Target: a maximum zone-centre phonon frequency without LO shift of 359.0 cm⁻¹ for AlAs (zinc blende), within 0.5 cm⁻¹. The pressure is varied, and each run is calculated with PBEsol in VASP. Calculations are available only at 0, 0.5, 1, 1.5 and 2 GPa.

Starting at 0 GPa, the result is 353.4 cm⁻¹.

With the value of the first run too low at the extreme setting, the search can proceed in one direction only. It continues with 1 GPa, giving 358.9 cm⁻¹.

This lies within the tolerance, and the search is complete.